The volume per atom of CsKINO8 (I-4m2) as a function of the strain along [110] under uniaxial stress

The question is at which strain along [110] under uniaxial stress the volume per atom of CsKINO8 (I-4m2) reaches 19.607 Å³, within 0.008 Å³. Calculations with PBE in VASP 6.6.1 provide the answer. Calculations are available only at -1.2, 0, +1.2 and +2.4 %, so the search is confined to these settings.

Starting at 0 %, the calculation gives 19.547 Å³.

Because stretching a crystal usually gives it more volume, a result that is too low points to the side of the range where +2.4 % lies, and the run at that setting gave 19.669 Å³.

A linear estimate based on the two most recent runs places the target near +1.2 %, so the next calculation is made at +1.2 %, the closest available setting. It yields 19.606 Å³.

With 19.606 Å³ at +1.2 %, the value agrees with the target of 19.607 Å³, which completes the search.